Finding which of the 10 crystals of two elements has a minimum direct gap of 4.8 eV, within 0.3 eV, meant calculating the candidates one after the other, which I did with PBE0 in VASP. Before these calculations, the structures were relaxed with PBE.

The mean atomic mass, which did not need calculating, is given for each candidate in the table below.

```
candidate          mean atomic mass (u)
MgF2 (Pa-3)                       20.77
BeO (P4_2/mnm)                    12.51
AlP (zinc blende)                 28.98
HgTe (wurtzite)                  164.09
TiO2 (Pbca)                       26.62
ScN (P6_3/mmc)                    29.48
PbS (P6_3/mmc)                   119.63
Si7Ge (P-4m2)                     33.65
SiGe (Ama2)                       50.36
SnO2 (P3_121)                     50.24
```

Earlier results for crystals of two elements show that those with a higher mean atomic mass mostly have a smaller minimum direct gap, and I used this to guide the choice. To begin with I took PbS, which gave 2.7 eV. That is too low, so next I took a crystal with a lower mean atomic mass: SnO2, whose mean atomic mass is 50.24 u. It gave 4.2 eV. A straight line through the last two results puts the target at a mean atomic mass of about 22.48 u. Of the crystals left, MgF2 comes nearest, at 20.77 u, and it gave 9.8 eV. Being too high, the result pointed to a crystal with a higher mean atomic mass. That was Si7Ge, at 33.65 u, with a result of 2.0 eV. A linear estimate from the last two results gives a mean atomic mass of roughly 29.03 u, so I took AlP, the nearest of those left at 28.98 u, and got 4.7 eV. That makes this crystal the one being looked for, and the search stops here.